The mean nearest-neighbour distance of crystals of space group R3m: a search for a given value

Calculations with PBEsol in VASP are performed on one candidate at a time to find which of 12 crystals of space group R3m has a mean nearest-neighbour distance of 2.6157 Å, within 0.0400 Å. The following table gives the mean atomic mass of every candidate, which is known in advance.

```
candidate    mean atomic mass (u)
BiAs                       141.95
Ga2AsP                      61.34
Al2Ga3SbAs4                 68.46
Ni2NF                       37.60
Al2GaInP4                   45.30
AlB4Sb4N                    57.13
Al4GaAs2P3                  42.04
VSiC2                       25.76
CaHf2PbO6                   70.03
InAu2SnBi2                 174.24
Ni3Ag3Sn2                   92.14
LiInH2F2                    26.96
```

Earlier results indicate that, within crystals of space group R3m, the mean nearest-neighbour distance mostly rises with the mean atomic mass: those with a higher mean atomic mass have a larger mean nearest-neighbour distance. The search was directed on this basis.

The first crystal examined is AlB4Sb4N, and its mean nearest-neighbour distance is 2.0892 Å. This result is too low, so a crystal with a higher mean atomic mass is taken next: BiAs, with a mean atomic mass of 141.95 u. It gives 2.8266 Å. This result is too high, so a crystal with a lower mean atomic mass is taken next: CaHf2PbO6, with a mean atomic mass of 70.03 u. It gives 2.0936 Å. The result lies below the target. Accordingly, Ni3Ag3Sn2, whose mean atomic mass of 92.14 u is higher, is calculated next and gives 2.6126 Å. This crystal meets the target within the tolerance and is thus the one being looked for.